Which of 14 films that contain magnesium has a surface energy of 0.280 J/m², to within 0.040 J/m²? To answer this, candidates are calculated one after another with PBE in VASP. For each candidate, the mean nearest-neighbour distance is available from earlier calculations. The values are as follows.

```
candidate         crystal structure    film  mean nearest-neighbour distance (Å)
Mg3Au(0001)                P6_3/mmc   8.5 Å                                 2.79
MgHg2(110)                   I4/mmm  13.8 Å                                 2.98
MgTe(11-20)                wurtzite   4.6 Å                                 2.75
Mg2ZnCdO4(11-20)                R3m   7.8 Å                                 1.98
Li2LuMg(110)                Heusler   5.0 Å                                 3.13
MgAu(110)                 CsCl type   4.7 Å                                 2.80
MgHfN2(110)                   I-42d   6.9 Å                                 2.02
Mg2CdHgTe4(010)                  Cm   9.3 Å                                 2.79
MgSnO2(100)                  P4/nmm   4.7 Å                                 2.01
MgTi2O5(001)                   Cmcm  10.1 Å                                 1.85
MgZn(100)                      Pmmn   9.3 Å                                 2.77
MgF2(001)                    rutile   7.7 Å                                 1.94
Mg4ZnPd(100)                   C2/m  15.2 Å                                 2.77
MgTiO3(001)                    C2/m  17.8 Å                                 1.91
```

Since earlier results for films that contain magnesium show a lower surface energy mostly where the mean nearest-neighbour distance is larger, the candidates are chosen with this in view.

1. The search begins with MgTiO3(001), which gives 0.733 J/m².
2. The value is above the target. A larger mean nearest-neighbour distance is therefore sought, and MgTe(11-20) (2.75 Å) is calculated next, giving 0.258 J/m².

The calculation for MgTe(11-20) gives 0.258 J/m², which meets the target. The search thus ends after two runs.